The aim is to find which of 12 crystals of space group R-3m that contain nitrogen has a mean nearest-neighbour distance of 2.2035 Å, to within 0.0100 Å. The mean nearest-neighbour distance is calculated for one candidate at a time with PBEsol in VASP 6.6.1.

Known values of mean atomic mass for the candidates are as follows.

| candidate | mean atomic mass (u) |
|---|---|
| Sc2Al2GaN5 | 28.4 |
| Sc4Al3N7 | 25.6 |
| Y2Sc3N5 | 38.3 |
| TaNb2VN4 | 59.2 |
| SnCN2 | 39.7 |
| Hf3W2N5 | 97.3 |
| Ag5Br2N | 89.1 |
| Zr3CrN4 | 47.7 |
| Hf5SiN8 | 73.8 |
| VCr4N5 | 32.9 |
| Hf5B4N | 95.0 |
| Ti3V2N5 | 31.6 |

Candidates are picked using a trend seen in earlier results for crystals of space group R-3m that contain nitrogen, where a higher mean atomic mass mostly goes with a larger mean nearest-neighbour distance. The first calculation, for Ti3V2N5, gives a mean nearest-neighbour distance of 2.0700 Å. This is too low, so a crystal with a higher mean atomic mass is tried next: Zr3CrN4, whose mean atomic mass is 47.7 u. It gives 2.1996 Å. This is the crystal that matches 2.2035 Å, so the search finishes here.